This section describes how I searched for the share of Si replaced by Ge at which the lattice parameter c of WSi2 (I4/mmm) equals 7.797 Å within 0.020 Å, with calculations at the r2SCAN level in the unnamed plane-wave code. Only 0, 25, 50, 75 and 100 % can be used as settings.

Starting at 75 %, I obtain 8.087 Å. This is above the target, and a single run does not show which way to go, so I made a second run at 25 %. It gives 7.895 Å.

The change was in the right direction but too small. Going further, to 0 %, gives 7.804 Å. That is close enough to the target of 7.797 Å, and no further runs were needed.